Finding the pressure that gives KAlTeS (Pmm2) a chosen volume per atom

Using PBEsol in GPAW, we look for the pressure that gives KAlTeS (Pmm2) a volume per atom of 30.808 Å³, within 0.300 Å³. Calculations are available only at the following settings: 0, 1.5, 3 and 4.5 GPa.

The first run, at 4.5 GPa, gives 28.185 Å³.

It helps here to recall that pressure lowers the volume per atom. The value obtained so far is too low, so the next run uses 1.5 GPa, on the side this indicates, and yields 30.210 Å³.

The last two runs, joined by a straight line, point to roughly 0.6 GPa. At 0 GPa, the nearest available setting, the result is 31.539 Å³.

The search ends without a setting that meets the tolerance. The neighbouring settings 0 GPa and 1.5 GPa give results on either side of 30.808 Å³, and of these 1.5 GPa comes closest, with 30.210 Å³. Interpolating linearly between them places the target at about 0.8 GPa.